How the Poisson's ratio of LiI (rock salt) depends on pressure

At what pressure does the Poisson's ratio of LiI (rock salt) come to 0.247, to within 0.001? I looked for it with PBE, run in Quantum ESPRESSO 7.5. The settings available to me are 0, 1.5, 3 and 6 GPa, and nothing in between.

I started at 0 GPa. That gives 0.241. My first run sat at the very end of the available settings. Its value came out too low. So the search can only move in one direction. I ran 3 GPa next. The result is 0.253. Drawing a straight line through the last two points puts the target near 1.5 GPa. The nearest setting I can use is 1.5 GPa. It gives 0.247. That is close enough to the target of 0.247, and I stopped there.

Here are all the runs, in the order I made them.

| pressure (GPa) | Poisson's ratio |
|---|---|
| 0 | 0.241 |
| 3 | 0.253 |
| 1.5 | 0.247 |